# Finding the biaxial strain in the (0001) plane at which MgZnO2 (R3m) reached a chosen volume per atom

The aim of this part was to find the biaxial strain in the (0001) plane at which the volume per atom of MgZnO2 (R3m) reached 11.34 Å³, within 0.03 Å³. To answer this, calculations were run with LDA in CP2K. The only settings at which runs could be carried out were -2, -1, 0, +1 and +2 %.

A first run was made at 0 %. It gave 11.63 Å³. At this point the value was too high. From physics, stretching a crystal usually gives it more volume. Following this, -1 % was run next and gave 11.49 Å³. A straight line through the last two runs reached the target at about -2.1 %. The nearest available setting was -2 %, which gave 11.35 Å³. This result was close enough to the target of 11.34 Å³, and the search was stopped after three runs.